I wanted to find the biaxial strain in the (0001) plane at which GaCu6Bi (P-6m2) has a mean nearest-neighbour distance of 2.5914 Å (tolerance 0.0005 Å), so I ran VASP 6.6.1 with PBE at several settings. Any run I do has to be at one of -1, -0.5, 0, +0.5 and +1 %, as no other settings are possible.

Starting at 0 %, I got a value of 2.5950 Å.

That is too high, and from one run I couldn't tell which way to go, so I tried -0.5 % next. It gave 2.5979 Å.

A straight line through the last two runs reaches the target at about +0.62 %. The nearest setting I could use was +0.5 %, and it gave 2.5929 Å.

The last two runs, joined by a straight line, point to about +0.80 %. I went with +1 %, the closest I could do, which gave 2.5915 Å.

That falls within the tolerance, so I did not need further runs. It took four runs in all.